Matching a wanted density of states near the Fermi level with one of the crystals that contain vanadium

Suppose we need a density of states near the Fermi level of 0.72 states/eV per atom, within 0.02 states/eV per atom, and have 9 crystals that contain vanadium to choose from. Using PBEsol in Quantum ESPRESSO 7.5, we calculate the density of states near the Fermi level of one candidate after another. We start from the volume per atom values of the candidates, which come from earlier calculations:

\begin{tabular}{lr}
\hline
candidate & volume per atom (Å³) \\
\hline
VPt3 (I4/mmm) & 14.4 \\
V2WMo (Heusler) & 14.1 \\
VSn2 (P6\_222) & 19.1 \\
V4AsC2Cl (P-6m2) & 11.7 \\
Mg4VN4 (P-43m) & 12.1 \\
ZrVW2N2 (Amm2) & 12.5 \\
VPb3 (Pm-3n) & 25.9 \\
Ta3V2C5 (Immm) & 10.2 \\
Ta2V2WC5 (R-3m) & 10.0 \\
\hline
\end{tabular}

Among crystals that contain vanadium, a larger volume per atom mostly goes with a higher density of states near the Fermi level, according to earlier results. This helps us choose. The first candidate is VPb3, with a density of states near the Fermi level of 0.82 states/eV per atom. The result is above the target, so we move to a smaller volume per atom. The crystal VSn2, at 19.1 Å³, gives 0.71 states/eV per atom. That is close enough to the target of 0.72 states/eV per atom, so this crystal is the answer.